**Volume per atom of SiGe7 (P-43m) as a function of biaxial strain in the (110) plane**

The aim is to find the biaxial strain in the (110) plane for which SiGe7 (P-43m) has a volume per atom of 22.196 Å³, with a tolerance of 0.070 Å³. Each run is a calculation with r2SCAN in GPAW. Calculations are available only at the following settings: -2, -1, 0, +1 and +2 %.

Starting at 0 %, we obtain 22.528 Å³. At this point the result is too high. It is known that stretching a crystal usually gives it more volume. The search therefore continues with -1 %, and the value becomes 22.180 Å³. With 22.180 Å³ at -1 %, the target of 22.196 Å³ is met, after two runs. Interpolation between the runs places an exact 22.196 Å³ at about -0.95 %.